The task is to find, among 10 crystals that contain hydrogen, a crystal with a band gap of 3.00 eV, give or take 0.20 eV. Calculations with PBE+D3(BJ), carried out in VASP, are made for one candidate after another.

Earlier calculations give the volume per atom of each candidate, and these values are listed in the table below.

```json
[
  {"candidate": "H2C3Br (P2_1/c)", "volume per atom (Å³)": 13.69},
  {"candidate": "SnH3 (ReO3 type)", "volume per atom (Å³)": 15.21},
  {"candidate": "H4CO (P2_12_12_1)", "volume per atom (Å³)": 8.37},
  {"candidate": "HC2 (P6/mmm)", "volume per atom (Å³)": 9.61},
  {"candidate": "LiH (rock salt)", "volume per atom (Å³)": 7.23},
  {"candidate": "TiHSe2 (P-3m1)", "volume per atom (Å³)": 15.09},
  {"candidate": "HgH4C4N2Cl2 (P-1)", "volume per atom (Å³)": 13.33},
  {"candidate": "MgH16Cl2O8 (P1)", "volume per atom (Å³)": 11.33},
  {"candidate": "Zr4HSe8 (P-3m1)", "volume per atom (Å³)": 21.78},
  {"candidate": "AsPH8C4S2O (P-1)", "volume per atom (Å³)": 11.34}
]
```

In earlier results for crystals that contain hydrogen, a larger volume per atom has mostly been accompanied by a smaller band gap. We use this trend to decide which of the candidates to examine.

1. The first candidate is Zr4HSe8, and its band gap comes out as 0.00 eV.
2. Since the value lies below the target, we turn to a crystal with a smaller volume per atom, namely SnH3 with 15.21 Å³, and obtain 0.00 eV.
3. That result is too low, so a crystal with a smaller volume per atom comes next: HC2, whose volume per atom is 9.61 Å³. It gives 0.00 eV.
4. Because the last value is too low, the next candidate should have a smaller volume per atom. LiH, at 7.23 Å³, is chosen and yields 2.90 eV.

Because this result meets the target of 3.00 eV within the tolerance, this crystal is the one the search was after.